The question is at which share of Ge replaced by Sb the lattice parameter b of SiGe (C2/m) reaches 3.944 Å, within 0.002 Å. I answered it with r2SCAN calculations in VASP 6.6.1. Keep in mind that I can only compute at 0, 5.56, 8.33 and 16.67 %.

At 16.67 % the first calculation gives 3.965 Å. With the first run placed at one end of the range of settings and its result too high, all remaining candidates lie on a single side. Among them, 5.56 % comes next, and it gives 3.933 Å.

A linear estimate from the last two runs gives roughly 9.4 %, so the next run was at 8.33 %, the closest I can do, with 3.945 Å. This is close enough to 3.944 Å, so no further runs were needed.

To sum up, here is each run in the sequence I carried them out:

| share replaced (%) | b (Å) |
|---|---|
| 16.67 | 3.965 |
| 5.56 | 3.933 |
| 8.33 | 3.945 |